Searching crystals of four elements for a target longitudinal speed of sound

Among 16 crystals of four elements, one with a longitudinal speed of sound of 3.8 km/s, within 0.2 km/s, is sought. Each candidate gets a separate MACE-MPA-0 calculation in MACE 0.3.16.

For guidance, the mean atomic mass of each candidate is given here.

| candidate | structure | mean atomic mass (u) |
|---|---|---|
| In4SbAs2P | Pm | 95 |
| B8Sb4AsP3 | I-4m2 | 46 |
| AuPd3SnBi | P3m1 | 141 |
| Zn3CdHg2Se6 | Cm | 99 |
| BaCaNb2O6 | Fm-3m | 46 |
| K2TaVO6 | Amm2 | 41 |
| Pd3Ir3Si2Ge | P-6 | 114 |
| TiNbNO3 | P2_1 | 34 |
| Mg8Si2GeSn | I4/mmm | 37 |
| Cu2Ag10Sn3Sb | Pm | 105 |
| NaGa2AgSe4 | I-4 | 73 |
| Cu2AgPd3Sn2 | Pm | 99 |
| La3Al2CoO9 | P4/mmm | 45 |
| Ta2InCuO6 | R32 | 64 |
| Zn2Al3GaO8 | Cm | 29 |
| Al6GaInN8 | C2/m | 29 |

Earlier results for crystals of four elements show that a higher mean atomic mass mostly goes with a lower longitudinal speed of sound. This guides the choice.

Candidate one is La3Al2CoO9, at 6.8 km/s. A higher mean atomic mass should lower the result, so Zn3CdHg2Se6 (99 u) follows and gives 3.4 km/s. A straight line through the last two results puts the target at a mean atomic mass of about 93 u. Of the remaining candidates, In4SbAs2P comes nearest, at 95 u, and gives 3.8 km/s. The search ends here. This crystal meets the target of 3.8 km/s.